At what strain along [001] under uniaxial stress does the volume per atom of VCoSi (half-Heusler) reach 13.30 Å³, within 0.01 Å³? Calculations with PBE in VASP are used to answer this. Calculations are available only at 0, +1, +2 and +3 %.

The search begins at 0 %, with a result of 13.25 Å³. The value so far is too low. Since stretching a crystal usually gives it more volume, the next setting is +2 %, which gives 13.36 Å³.

From a linear estimate through the last two points, the target lies at about +0.9 %. The run at the nearest available setting, +1 %, gives 13.30 Å³. The result lies within the tolerance, so the search stops here.